## Setting the mean nearest-neighbour distance of NbNi3 (I4/mmm) by means of biaxial strain in the (001) plane

The target is a mean nearest-neighbour distance of 2.5735 Å for NbNi3 (I4/mmm), with a tolerance of 0.0040 Å. The setting varied is the biaxial strain in the (001) plane. Each run uses PET-MAD-S 1.6 in UPET. Calculations are available only at -1.5, -0.75, 0, +0.75 and +1.5 %.

The search starts at +1.5 %. The result is 2.5848 Å. A result that is too high calls for a change of setting. The change is chosen because stretching a crystal usually moves its atoms apart. +0.75 % is taken next. It yields 2.5711 Å. The tolerance is met. The search took two runs in total.